**Finding the biaxial strain in the (010) plane at which Y3BiSe2O4 (Amm2) reaches a target volume per atom**

To answer at which biaxial strain in the (010) plane the volume per atom of Y3BiSe2O4 (Amm2) reaches 17.576 Å³ within 0.030 Å³, runs with PET-MAD-S 1.6 in UPET 0.3.1 are carried out. Within this work, runs are possible at -1, -0.5, 0, +0.5 and +1 % and at no other settings.

First, 0 % is tried, giving 17.808 Å³. It is known that stretching a crystal usually gives it more volume. With the present value too high, the next run therefore uses −0.5 %, which yields 17.687 Å³. A straight line through the last two runs reaches the target at about −0.96 %. The nearest available setting is −1 %, and it gives 17.555 Å³. Since this result is close enough to the target of 17.576 Å³, the search ends.